## Which of the crystals of space group R-3 has the volume per atom we want?

Here we have 12 crystals of space group R-3, and we look for one with a volume per atom of 11.36 Å³, within 0.30 Å³. The volume per atom is calculated for one candidate at a time with PBE in VASP. The mean atomic mass is already known for every candidate. Here it is:

| candidate | mean atomic mass (u) |
|---|---|
| Na2MgC2O6 | 17.3 |
| Na2NiO6 | 22.3 |
| Sc4Zr2TiO12 | 31.7 |
| V3CrTe6 | 97.0 |
| CdHgC2O6 | 43.3 |
| Ba2ZnB6O12 | 28.4 |
| ZnSnO3 | 46.4 |
| La3YO6 | 60.2 |
| La4Ti3O12 | 46.9 |
| ScIn3O6 | 48.5 |
| K2SnH6O6 | 19.9 |
| Ba2LaRuO6 | 61.1 |

We can use a trend seen in earlier results for crystals of space group R-3. Those with a higher mean atomic mass mostly have a larger volume per atom, which tells us where to look. We start with ScIn3O6. Its volume per atom comes out as 12.96 Å³. That is too high, so next we try a crystal with a lower mean atomic mass: CdHgC2O6, whose mean atomic mass is 43.3 u. It gives 12.52 Å³. A straight line through the last two results puts the target at a mean atomic mass of about 29.6 u. Of the crystals left, Ba2ZnB6O12 comes nearest, with 28.4 u, and it gives 12.04 Å³. Too high. So we look for a lower mean atomic mass and choose Na2NiO6, at 22.3 u. Its result is 11.01 Å³. This search ends without finding the crystal we wanted. According to the results so far and the rule we used to choose candidates, its mean atomic mass should lie between 22.3 u and 28.4 u. None of the untried candidates has a mean atomic mass in that range. Over all four runs, the closest result was the one for Na2NiO6, at 11.01 Å³.